Which of 9 crystals of three elements has a minimum direct gap of 2.007 eV, within 0.200 eV? Candidates are calculated one by one, using PBE0@PBE in GPAW 26.7.0. The geometries used here are those obtained from an earlier relaxation with PBEsol. The candidates and their known mean atomic masses are listed below.

| candidate | mean atomic mass (u) |
|---|---|
| CdPbSe2 (Pmn2_1) | 119.4 |
| TlPO3 (P-42_1c) | 56.7 |
| LaP3O9 (C222_1) | 28.9 |
| Cd3SeS2 (I-4m2) | 80.1 |
| Li8SnO6 (R-3) | 18.0 |
| Rb2PtCl6 (Fm-3m) | 64.3 |
| HfSi2N4 (Cc) | 41.5 |
| MgZn3O4 (Amm2) | 35.6 |
| Sn4Se3S5 (Cm) | 72.7 |

The selection draws on earlier results for crystals of three elements, in which a higher mean atomic mass has mostly been accompanied by a smaller minimum direct gap.

The first candidate is Rb2PtCl6, with a minimum direct gap of 3.991 eV. The value exceeds the target. We therefore moved to Sn4Se3S5, whose mean atomic mass is higher at 72.7 u, and obtained 1.888 eV. That matches the target of 2.007 eV, so this is the crystal being looked for.